At which biaxial strain in the (0001) plane does the density of Cd2Hg2Te3Se (R3m) reach 6.731 g/cm³, within 0.009 g/cm³? Calculations with r2SCAN in the unnamed plane-wave code answer this. The search is limited to the settings -0.75, 0, +0.75 and +1.5 %, since runs are possible there and nowhere else.

The search starts at 0 %. The result is 6.673 g/cm³. So far the result is too low. It is known that stretching a crystal usually lowers its density. This points to -0.75 % as the next setting, which gives 6.732 g/cm³. This is within the tolerance. The search is complete.